Which of the crystals that contain sodium has the density I want?

The task: find among 8 crystals that contain sodium one whose density is 6.76 g/cm³, within 0.20 g/cm³. I worked through the candidates one at a time with PBE in VASP 6.6.1. Each candidate's mean atomic mass was available before the search:

| candidate | mean atomic mass (u) |
|---|---|
| NaH3 (P1) | 6.5 |
| Na2Sc (P6/mmm) | 30.3 |
| Na3LaN2 (P-4m2) | 39.3 |
| NaTaSe2 (P4/mmm) | 90.5 |
| Rb3NaO2 (P-3m1) | 51.9 |
| NaZr (zinc blende) | 57.1 |
| Na3Be2GaSb3 (P6/mmm) | 58.0 |
| Na4N (Im-3m) | 21.2 |

Among crystals that contain sodium, earlier results suggest that a higher mean atomic mass mostly goes with a higher density. That gave me a way to choose. I began with Rb3NaO2 and got 2.50 g/cm³. Falling short of the target, I turned to a crystal with a higher mean atomic mass, Na3Be2GaSb3 at 58.0 u. It gives 2.60 g/cm³. The value is too low, so the next candidate has a higher mean atomic mass: NaTaSe2, at 90.5 u, giving 7.59 g/cm³. So the trail goes cold. The rule behind my search, read together with the values already in hand, points to a mean atomic mass somewhere from 58.0 u to 90.5 u. None of the untried crystals has one there. Of everything I computed, NaTaSe2 came nearest, with 7.59 g/cm³.